Goal: find the strain along [100] under uniaxial stress at which the mean nearest-neighbour distance of Au10SnBi (C2) reaches 2.9149 Å, within 0.0010 Å. Calculated with MACE-MPA-0 in MACE 0.3.16. The available settings are -1.6, -0.8, 0, +0.8 and +1.6 %. Nothing in between can be run.

Initial setting 0 %. Got 2.9205 Å. Value too high at this point. Stretching a crystal usually moves its atoms apart, so we try -0.8 % next. The run gives 2.9148 Å. That is within the tolerance. We stop here. Interpolation puts exactly 2.9149 Å at roughly -0.786 %.